**In-plane stress of Mn2TeSe (P-6m2) as a function of biaxial strain in the (0001) plane**

The biaxial strain in the (0001) plane is sought at which the in-plane stress of Mn2TeSe (P-6m2) comes to 0.811 GPa, within 0.090 GPa. The in-plane stress is calculated with PET-OMat-S in UPET 0.3.1. Only the settings -1.6, -0.8, +0.8 and +1.6 % are available for calculation.

First result, at +0.8 %, is 0.535 GPa. The value is too low. Given that more stretching needs more tensile stress, the appropriate next setting is +1.6 %. The run with +1.6 % gives 0.848 GPa. This is within the tolerance, and the search ends. Interpolating between the runs gives about +1.505 % for exactly 0.811 GPa.